### Finding the pressure that gives ZnGeN2 (R3m) a wanted maximum zone-centre phonon frequency without LO shift

Here we search for the pressure that gives ZnGeN2 (R3m) a maximum zone-centre phonon frequency without LO shift of 796 cm⁻¹, within 3 cm⁻¹, using PBEsol in GPAW 26.7.0. Only the settings 0, 3, 6 and 12 GPa are available for runs.

At 0 GPa, the first result is 782 cm⁻¹. The first result, taken at an end of the range, was too low. That leaves settings on one side only, so we go on with 6 GPa, which yields 809 cm⁻¹. A straight line through the last two runs reaches the target at about 3.1 GPa. The nearest available setting is 3 GPa, which gives 794 cm⁻¹. That is close enough to 796 cm⁻¹, so we stop.